We search for the share of F replaced by H that brings the reflectance at 589 nm of CaF2 (fluorite) to 5.4 %, within 0.2 %, using HSE06 calculations in VASP. Runs can be made at 0, 37.5, 50, 87.5 and 100 % and at no other settings.

The first run, at 37.5 %, gives 4.8 %.

The value is too low. With a single run the direction is unclear, so a second run is made at 0 %. It gives 3.1 %.

Fitting a straight line to the last two runs puts the target near 51 %. At 50 %, the nearest available setting, the result is 5.3 %.

With the target of 5.4 % met within tolerance, no further run is needed. The search took three runs.